This search finds the pressure for which Ga2TeS (P4/mmm) reaches a change in volume per atom of -4.29 %, with a tolerance of 0.20 %. Runs use PET-OMAD-S in UPET. Only the following settings are available for runs: 1, 2, 3 and 4 GPa.

A first calculation at 2 GPa yields -2.98 %. This is too high, and one run does not show which direction lowers it. A second run at 1 GPa gives -1.55 %.

The last two runs, joined by a straight line, meet the target at roughly 2.9 GPa. The next run is at 3 GPa: -4.28 %. The target is met within the tolerance, which ends the search.